Search among 11 crystals that contain niobium for an elastic constant C33 of 242.1 GPa, tolerance 10.0 GPa. Each candidate run separately with PET-OMat-S in UPET 0.3.1. Formation energy of the candidates, from earlier calculations:

| candidate | formation energy (eV/atom) |
|---|---|
| NbCu3Se4 (I-42m) | -0.349 |
| Ti3NbN4 (I4/mmm) | -1.564 |
| TaNb2C3 (P-3m1) | -0.565 |
| Nb2Cu (P4/mmm) | 0.638 |
| Ta2Nb3V2C7 (R3m) | -0.516 |
| TaNb2VN4 (R3m) | -0.952 |
| NbInNi2 (P4/mmm) | -0.126 |
| Hf3Nb3SnSb (R3) | -0.218 |
| TaNbV2CN3 (P4mm) | -0.860 |
| NbAl2Ir (I-4m2) | -0.480 |
| Nb3AlRu2 (P4/mmm) | -0.191 |

Among crystals that contain niobium, earlier results link a higher formation energy to a lower elastic constant C33 in most cases. The choice follows this.

Started with NbInNi2. Got 219.1 GPa. Too low a result points to a lower formation energy, and Hf3Nb3SnSb, at -0.218 eV/atom, is calculated next, yielding 171.7 GPa. Hf3Nb3SnSb does not follow the rule. Other factors besides formation energy matter. Going on. Under target, so lower formation energy next. Candidate NbAl2Ir, formation energy -0.480 eV/atom. Result: 248.8 GPa. This crystal is the one we wanted. Search done after three runs.